Here the pressure serves as the setting to be tuned. The goal is a lattice parameter a of 6.0614 Å for NbAlRu2 (Heusler), within 0.0040 Å, as calculated with LDA in ABINIT 10.8.3. The calculations are available only at the following settings: 0, 3, 6, 9 and 12 GPa.

The initial setting is 6 GPa. It gives 6.0414 Å. It is known that pressure usually shortens the lattice parameters. With the current value too low, this fixes the side on which the next setting lies. The run at 3 GPa gave 6.0630 Å. This value is within the tolerance. The search ends after two runs.